# Finding the pressure that gives KTcO4 (I4_1/a) a target lattice parameter c

This search aims to find the pressure at which KTcO4 (I4_1/a) attains a lattice parameter c of 12.1796 Å, to within 0.0600 Å, using MACE-MPA-0 calculations in MACE. Runs were possible at 0, 3, 6, 9 and 12 GPa and at no other settings, which limits the question to these points.

The first run, at 0 GPa, gives 12.9484 Å. The value so far was too high. Because pressure usually shortens the lattice parameters, the next run used 3 GPa, which gave 12.4950 Å. Drawing a straight line through the last two results places the target near 5.1 GPa. The run at 6 GPa, the nearest possible setting, gives 12.2027 Å. The result falls within the tolerance, which ends the search after three runs.